## Finding the strain along [010] under uniaxial stress that gives Cu2WSe2S2 (Fmm2) the wanted volume per atom

At which strain along [010] under uniaxial stress does Cu2WSe2S2 (Fmm2) have a volume per atom of 21.714 Å³? We accept a deviation of 0.010 Å³. The calculations use PBE+D3(BJ) in GPAW 26.7.0. The available settings are -0.8, 0, +0.8 and +1.6 %. No other values can be used.

Run 1 is at -0.8 %. We get 21.580 Å³. So far the result is too low. We use a known fact here: stretching a crystal usually gives it more volume. This points to +0.8 %, which gives 21.719 Å³.

This lies within the tolerance. The search took two runs. Between the runs, interpolation gives exactly 21.714 Å³ at about +0.742 %.